Screening crystals of space group P-4m2 by density of states near the Fermi level

Which of 10 crystals of space group P-4m2 has a density of states near the Fermi level of 0.50 states/eV per atom, within 0.02 states/eV per atom? We calculate the density of states near the Fermi level with PBEsol in PySCF 2.15.1, one candidate at a time. These calculations use structures relaxed earlier with PBE.

The mean atomic mass of every candidate is already known:

```
candidate  mean atomic mass (u)
Li2FeTe2                     65
Cu2IN                        67
Si2GeC                       35
ZrNbO4                       41
Li2VTe2                      64
AlInAs2N4                    43
Li2CrTe2                     64
Si3C                         24
Cu2NCl                       44
Li2TaTe2                     90
```

For crystals of space group P-4m2, earlier results link a higher mean atomic mass to a higher density of states near the Fermi level in most cases. The search uses this to pick candidates. We start with Li2TaTe2. Its density of states near the Fermi level comes out as 0.78 states/eV per atom. The result exceeds the target. We move to a lower mean atomic mass and pick Cu2IN (67 u), which gives 0.70 states/eV per atom. The value is too high. Next comes Cu2NCl, with a lower mean atomic mass of 44 u, and it gives 0.45 states/eV per atom. That is too low, so the next candidate has a higher mean atomic mass: Li2VTe2, at 64 u. It gives 0.50 states/eV per atom. This crystal meets the target of 0.50 states/eV per atom. The search ends after four runs.